# Matching a wanted estimated Vickers hardness across crystals that contain indium

Using VASP with SG4, the workflow calculates the estimated Vickers hardness of 8 crystals that contain indium one by one until it finds a value of 3.76 GPa, within 0.03 GPa.

As a starting point, the workflow draws on earlier calculations of the bulk modulus, listed here for every candidate.

```
candidate           bulk modulus (GPa)
Ga2In5N7 (R3m)                  144.46
Ga2In5As7 (R3m)                  58.87
In2SbAs (Pmm2)                   48.63
InAs (zinc blende)               56.22
In2SbAs (P-4m2)                  48.76
In2SbAs (Pmn2_1)                 48.67
Ga3InSb4 (P-43m)                 49.14
InSb (zinc blende)               42.98
```

Among crystals that contain indium, earlier results show that those with a higher bulk modulus mostly have a higher estimated Vickers hardness. This guides the choice of the next candidate.

The search starts with Ga2In5N7, and the calculation gives 8.58 GPa.

Since the result lies above the target, a crystal with a lower bulk modulus is taken next: InAs, at 56.22 GPa, which gives 3.87 GPa.

With the last result too high, Ga3InSb4 is chosen next for its lower bulk modulus of 49.14 GPa. Its calculation gives 3.74 GPa.

With this value the crystal meets the requirement, and no further candidates need to be calculated.